The workflow varies the biaxial strain in the (100) plane for ZrPtSe2S2 (C2/m). It stops when the calculated density is within 0.01 g/cm³ of 7.05 g/cm³. All runs use LDA in SIESTA 5.4.2. The available settings are limited to -1, -0.5, 0, +0.5 and +1 %.

The first run is at 0 %. It gives 7.01 g/cm³. The current value is too low. It is known that stretching a crystal usually lowers its density. The search therefore moves to -0.5 %, which gives 7.05 g/cm³. The result is close enough to the target. The search finishes after two runs.